Which of 9 films with (100) faces that contain palladium has a work function of 4.784 eV, within 0.040 eV? We answer this by calculating one candidate at a time with PBEsol in the unnamed plane-wave code.

We begin from values obtained in earlier calculations. The mean nearest-neighbour distance of each candidate is shown below.

```
candidate           crystal structure                     film  mean nearest-neighbour distance (Å)
Rb2AgPdF6(100)                 I4/mmm                    9.2 Å                                2.185
GaInNi2Pd2Sb2(100)                  –   7 Å, Ga at the surface                                2.484
Th5Fe4Pd6Si10(100)                  –  10 Å, Fe at the surface                                2.442
GaPd2Sb(100)                   Pmn2_1                    5.6 Å                                2.525
Ni3PdPt2(100)                       –   8 Å, Pt at the surface                                2.433
Pd4S(100)                     P-42_1c                    7.7 Å                                2.268
Ni5Pd(100)                       C2/m                   11.3 Å                                2.407
Co4Pd3(100)                      C2/m                   15.6 Å                                2.462
Hf10Ag2Pd3(100)                     –   8 Å, Ag at the surface                                2.832
```

The choice is guided by earlier results for films with (100) faces that contain palladium. In those, crystals with a larger mean nearest-neighbour distance mostly show a smaller work function. We begin with GaInNi2Pd2Sb2(100). Result: 4.609 eV. Too low. The next candidate should have a smaller mean nearest-neighbour distance, so we take Ni3PdPt2(100), whose mean nearest-neighbour distance is 2.433 Å. Result: 5.505 eV. From a linear estimate through the two most recent results, the target should lie at a mean nearest-neighbour distance of about 2.474 Å. The next candidate is Co4Pd3(100), with 2.462 Å, and it gives 4.774 eV. The search is complete: this is the crystal we were after, found after three runs.